Using PBE in GPAW 26.7.0, the mean nearest-neighbour distance was computed candidate by candidate to find, among 10 crystals of space group Fmm2, one at 2.140 Å within 0.020 Å.

The table below gives the known mean atomic mass of each candidate.

```
candidate    mean atomic mass (u)
K2WBr3Cl3                    67.6
Rb2Au2I3Cl3                 105.2
Cs2Au2I3Cl3                 114.7
Fe2NiPtB2                    64.5
Cs2SnI3Cl3                   96.8
K2Au2I3Cl3                   95.9
ZnRh2Ge3                     81.5
FeCoNi2B2                    42.3
Al2Ga2SbAs3                  67.5
W3Si4Ge2                     89.9
```

The selection relied on a trend observed earlier for crystals of space group Fmm2: where the mean atomic mass was higher, the mean nearest-neighbour distance was mostly larger as well.

We began with ZnRh2Ge3, which gave 2.602 Å. As the result was too high, FeCoNi2B2 followed, with a lower mean atomic mass of 42.3 u. It gave 2.132 Å. This crystal was therefore identified as the one sought, and the search ended after two runs.